Search over biaxial strain in the (001) plane for the minimum direct gap of MgMn2Se3 (Cmcm)

This search looks for the biaxial strain in the (001) plane at which the minimum direct gap of MgMn2Se3 (Cmcm) comes to 0.45 eV, to within 0.01 eV. PBE calculations, run in GPAW. Runs are possible only at -1.5, 0, +1.5 and +3 %.

Run 1: 0 %, result 0.55 eV. Too high, and the direction is not yet known. Second run at -1.5 %: 0.44 eV. This is within tolerance of the target, so the search ends. An interpolation puts exactly 0.45 eV at roughly -1.36 %.